### Step by step: reaching a chosen maximum zone-centre phonon frequency without LO shift in TiSiC2 (P6_3mc) by changing the strain along [1-100] under uniaxial stress

At which strain along [1-100] under uniaxial stress does the maximum zone-centre phonon frequency without LO shift of TiSiC2 (P6_3mc) reach 787.86 cm⁻¹, within 0.60 cm⁻¹? We answer this with calculations using PBE in VASP. Runs are available at -4.5, -3, -1.5 and 0 % and at no other settings.

To begin, we try -4.5 %. The result is 792.56 cm⁻¹. The value from the first run, made at the end of the range, is too high. The remaining settings all lie on one side, so -1.5 % comes next. It yields 783.90 cm⁻¹. A straight line through the last two runs reaches the target at about -2.9 %. The nearest available setting is -3 %, which gives 787.96 cm⁻¹. We are now close enough to the target of 787.86 cm⁻¹, and the search is complete after three runs.